Out of 16 crystals of three elements, we want the one with an effective hole mass of 0.465 mₑ, give or take 0.080 mₑ. Each candidate gets its own LDA run in GPAW. The structures weren't relaxed with the same method. That was done beforehand with PBE+D3(BJ). Here is what earlier calculations give for the minimum direct gap of each candidate.

<table>
<tr><th>candidate</th><th>minimum direct gap (eV)</th></tr>
<tr><td>ScAgBr4 (P2/m)</td><td>1.240</td></tr>
<tr><td>GaAuBr4 (C2/m)</td><td>1.544</td></tr>
<tr><td>Li2TeO3 (C2/c)</td><td>3.505</td></tr>
<tr><td>WMoTe4 (Cm)</td><td>0.941</td></tr>
<tr><td>YBiI6 (R3)</td><td>2.743</td></tr>
<tr><td>In2SbI (P6_3mc)</td><td>0.835</td></tr>
<tr><td>Hf4SeS7 (Pm)</td><td>0.645</td></tr>
<tr><td>HfTiI8 (C2)</td><td>0.980</td></tr>
<tr><td>B2PN (P-6m2)</td><td>0.464</td></tr>
<tr><td>Sn3Se5S (R3)</td><td>0.689</td></tr>
<tr><td>Al2SeS (P-6m2)</td><td>2.206</td></tr>
<tr><td>MoTeSe (R3m)</td><td>1.276</td></tr>
<tr><td>YAlO3 (P3m1)</td><td>3.002</td></tr>
<tr><td>Hf3SeS5 (P3m1)</td><td>1.194</td></tr>
<tr><td>ZnPb2I6 (P3m1)</td><td>1.620</td></tr>
<tr><td>ScAuBr4 (C2/m)</td><td>0.700</td></tr>
</table>

We look at earlier results for crystals of three elements. Those with a larger minimum direct gap mostly show a larger effective hole mass. So we choose with that in mind.

First candidate: WMoTe4. Result: 1.454 mₑ. The value is too high, so we move to a smaller minimum direct gap. We take Hf4SeS7 (0.645 eV) and get 0.303 mₑ. From the last two points, a straight line gives a minimum direct gap of roughly 0.687 eV. Sn3Se5S is closest among the rest, at 0.689 eV. We get 0.511 mₑ. This crystal fits. The search ends here.